**Setting the uniaxial stress of TaNbN2 (Pm) by strain along [100] under uniaxial stress**

At which strain along [100] under uniaxial stress does the uniaxial stress of TaNbN2 (Pm) reach -4.12 GPa, within 0.80 GPa? Calculations with PET-OMat-S in UPET 0.3.1 answer this question. Calculations can only be run at -2, -1, +1 and +2 %.

A first run at +2 % results in 7.56 GPa. So far the value is too high. Since more stretching needs more tensile stress, the next setting lies on the side that corrects this, and +1 % gives 3.88 GPa.

From a linear estimate through the last two runs, the target lies at about -1.2 %. The closest setting, -1 %, gives -3.77 GPa. That is close enough to -4.12 GPa, so the search stops after three runs.

Listed in the following table are all runs, in the order they were made.

```
strain (%)  uniaxial stress (GPa)
2                            7.56
1                            3.88
-1                          -3.77
```